Worked solution: a target maximum zone-centre phonon frequency without LO shift among crystals that contain bromine

The task is to pick from 15 crystals that contain bromine one whose maximum zone-centre phonon frequency without LO shift is 379.9 cm⁻¹, to within 9.0 cm⁻¹. I run r2SCAN+rVV10 calculations in the unnamed plane-wave code for one candidate after another. For every candidate the mean atomic mass is known beforehand:

| candidate | structure | mean atomic mass (u) |
|---|---|---|
| PbSbS2Br | C2/m | 95 |
| RbKAl2Br8 | Cmmm | 68 |
| CrBr3 | R-3 | 73 |
| RbPb2AsBr2 | P-6m2 | 122 |
| PbBr2 | R-3m | 122 |
| CoBr2 | CdI2 type | 73 |
| Li5BrCl4 | I4/mmm | 26 |
| SnBiBr | P3m1 | 136 |
| CrBr2 | C2/m | 71 |
| ScPbPBr2 | P-6m2 | 89 |
| Cd2AsBr | P3m1 | 95 |
| SnAsBr | P3m1 | 91 |
| Cs2TiBr3Cl3 | R3m | 73 |
| SnSbBr | P3m1 | 107 |
| LiBiBr2Cl2 | Cmmm | 74 |

Earlier results for crystals that contain bromine show that those with a higher mean atomic mass mostly have a lower maximum zone-centre phonon frequency without LO shift. I use this to choose the next candidate. I begin with RbPb2AsBr2 and get a maximum zone-centre phonon frequency without LO shift of 150.0 cm⁻¹. Too low. I move to a lower mean atomic mass and choose Li5BrCl4 (26 u), which gives 376.0 cm⁻¹. This is the crystal I was looking for, found after two runs.